Calculations with TM, performed in VASP, are used to determine the strain along [100] under uniaxial stress at which the Fermi velocity of VPt (Pmma) equals 3.039 ×10⁵ m/s to within 0.006 ×10⁵ m/s. Within this study, a crystal can be evaluated at 0, +1.2, +2.4 and +3.6 % only.

The initial setting is 0 %. This gives 3.154 ×10⁵ m/s. The first run used the extreme setting, and the value it gave is too high. Only settings on one side of the range remain, so +2.4 % is tried next. It gives 3.098 ×10⁵ m/s. Although the change was in the right direction, the target was not reached. Continuing to +3.6 % yields 3.042 ×10⁵ m/s. This is within the tolerance around the target, and no further runs are needed. The search required three runs in total.

All runs of this study are tabulated below in the order of their execution.

```
strain (%)  mean Fermi velocity (×10⁵ m/s)
0                                    3.154
2.4                                  3.098
3.6                                  3.042
```